For ZrC (rock salt), the aim is to find the thickness of a film with (001) faces at which the surface energy comes to 1.812 J/m² within 0.002 J/m². Calculations with PBEsol, carried out in Quantum ESPRESSO, settle the matter. The calculations, however, can be carried out only at the settings 4.7, 9.3, 14 and 18.7 Å, and the answer must therefore be sought among these values.

We begin at 18.7 Å, where the calculation gives 1.807 J/m². The search began at an end of the available settings, where the result proved too low. With every remaining option on the opposite side, the natural next step was 14 Å, and it produced 1.811 J/m². That is close enough to 1.812 J/m², so no further run is needed.